Selecting from crystals of space group I-4 that contain sulfur by minimum direct gap

This search covers 14 crystals of space group I-4 that contain sulfur and targets a minimum direct gap of 1.606 eV within 0.090 eV. The minimum direct gap is calculated for each candidate in turn, with PBEsol in VASP 6.6.1. The mean atomic mass is already known for each candidate and is listed below.

```
candidate   mean atomic mass (u)
TiZnCu2S4                     46
LiCdPS4                       40
MgCd4S5                       63
MgCuAgSiS4                    44
CdCuAgSiS4                    55
ZnAgPS4                       47
Li2ZnSiS4                     29
Sc2CuAgS4                     49
InAsS4                        53
SiSnS4                        46
SiGeS4                        38
MgZn4S5                       45
Cu2GePbS4                     67
MgHg4S5                       99
```

Earlier results for crystals of space group I-4 that contain sulfur show that those with a higher mean atomic mass mostly have a smaller minimum direct gap, which guides our choice among them.

SiSnS4 comes first, and its minimum direct gap is 2.218 eV. To bring the value down, the search moves to a higher mean atomic mass and takes CdCuAgSiS4 (55 u), which gives 0.905 eV. A straight line through the last two results puts the target at a mean atomic mass of about 50 u. The closest remaining candidate is Sc2CuAgS4 (49 u), which gives 1.586 eV. With this result the crystal meets the target of 1.606 eV, and we stop after three runs.